This section searches 9 crystals of four elements for a crystal with a band gap of 5.139 eV, to within 0.200 eV. Each candidate in turn is calculated in VASP with LAK. As a starting point, the formation energy of each candidate is taken from earlier calculations and shown in the table.

```
candidate   structure  formation energy (eV/atom)
NiPd2RuGe2      P-4m2                     -0.2748
ZrAl2PbO6         R32                     -2.8340
ZrTi3NbN5        I4mm                     -1.6386
BaTi2PbO6        Pmm2                     -3.0483
GaIn2AsP2        P3m1                     -0.4429
NbCoIrRu         Pmmm                     -0.2187
ThHfSi2O8       I-4m2                     -3.5660
TiCu2AgMo        I4mm                      0.2454
LaLuAl2O6        Imm2                     -3.5986
```

Within crystals of four elements, earlier results show the band gap mostly falling as the formation energy rises, so that a higher formation energy points to a smaller band gap. This guides the selection.

1. We begin with GaIn2AsP2, which gives 0.618 eV.
2. Since the value falls short of the target, the search moves to LaLuAl2O6, whose formation energy of -3.5986 eV/atom is lower. Its result is 5.120 eV.

With this result inside the tolerance, the search among the crystals stops here.